For AlGa3As3P (Amm2), the strain along [010] under uniaxial stress giving a transverse strain of 0.156 %, within 0.040 %, was sought. The runs used PBE in VASP 6.6.1. Runs were available for -1.6, -0.8, +0.8 and +1.6 %, and only for these.

At +1.6 %, the starting point, the result was -0.357 %. The value so far was too low. Because a crystal that is stretched in one direction usually shrinks across it, the next run used -0.8 %, which gave 0.177 %. Since this met the target within the tolerance, the search was complete after two runs.